CdCu2SiSe2S2 (Fmm2): solving for the pressure at a wanted lattice parameter c

Question: at what pressure does the lattice parameter c of CdCu2SiSe2S2 (Fmm2) reach 10.41 Å, within 0.01 Å? I answered this with PBEsol+D3 calculations in SIESTA 5.4.2. There are no runs outside 0, 0.5, 1 and 2 GPa, so intermediate settings cannot be checked.

First run, at 0 GPa: 10.47 Å. The last value is too high, and pressure usually shortens the lattice parameters. The next setting is therefore 0.5 GPa, with a result of 10.44 Å. Fitting a line through the last two results puts the target near 1.00 GPa. I ran the nearest setting, 1 GPa: 10.41 Å. Within tolerance. The answer is 1 GPa, with 10.41 Å (three runs in total).

The full list of runs, in order of execution:

| pressure (GPa) | c (Å) |
|---|---|
| 0 | 10.47 |
| 0.5 | 10.44 |
| 1 | 10.41 |